The strain along [010] under uniaxial stress at which Co2NiPtSi4 (Pm) reaches a given density

The runs below search for the strain along [010] under uniaxial stress that gives Co2NiPtSi4 (Pm) a density of 8.075 g/cm³, allowing 0.005 g/cm³ either way. They were done with r2SCAN in VASP 6.6.1. The data set contains runs for -2.4, -1.2, 0, +1.2 and +2.4 %, and for no other settings.

The first run, at 0 %, gives 8.037 g/cm³. The current value is too low, and stretching a crystal usually lowers its density. The search therefore moves to −1.2 %, which gives 8.061 g/cm³. A straight line through the last two runs reaches the target at about −1.9 %. The nearest available setting is −2.4 %, which gives 8.084 g/cm³. The results for −2.4 % and −1.2 % bracket the target of 8.075 g/cm³. These are neighbouring settings, and neither gives a result inside the tolerance. The best available is −2.4 %, which gives 8.084 g/cm³. Drawing a straight line between the two results, the target would be reached at about −1.9 %.